We want the biaxial strain in the (001) plane at which TiSiO4 (Cmmm) has a strain normal to the plane of −1.5 %, give or take 0.2 %. To find it we run LDA calculations with VASP. We're limited here, because the only settings available for a run are -3, -1.5, +1.5 and +3 %.

We start at +1.5 %, which gives −0.8 %. The value so far is too high, and since a crystal that is stretched in a plane usually gets thinner across it, the next setting to try is +3 %, which gives −1.5 %. So we have hit the target of −1.5 % within the tolerance, and it took two runs in total.